We want to know at what strain along [11-20] under uniaxial stress the band gap of ScInN2 (R3m) comes to 1.24 eV, give or take 0.01 eV. To find out, we run PBEsol in GPAW. The available settings are 0, +0.75, +1.5 and +2.25 %. Nothing in between can be computed.

The first setting is 0 %, which gives 1.27 eV. The first run used the setting at one end of the range, and its result was already too high. That leaves only the settings on one side, so the next run uses +1.5 %, which gives 1.20 eV. Fitting a straight line to the last two points gives about +0.64 %. The closest setting we can use is +0.75 %, with a result of 1.24 eV. That is close enough to 1.24 eV, and the search ends after three runs.